# Biaxial strain in the (0001) plane as a control parameter for the density of ZnTe (wurtzite)

Calculations with PBEsol in Quantum ESPRESSO are used to find the biaxial strain in the (0001) plane at which the density of ZnTe (wurtzite) is 5.738 g/cm³, within 0.010 g/cm³. The set of settings at which runs are possible is limited to -1.2, 0, +1.2 and +2.4 %.

The first run, at −1.2 %, gives 5.836 g/cm³. The current value is too high. It is known that stretching a crystal usually lowers its density. The search therefore moves to 0 %, which yields 5.736 g/cm³. This value meets the target of 5.738 g/cm³ within the tolerance, and no further run is needed. Interpolation between the runs places the setting for exactly 5.738 g/cm³ at about −0.02 %.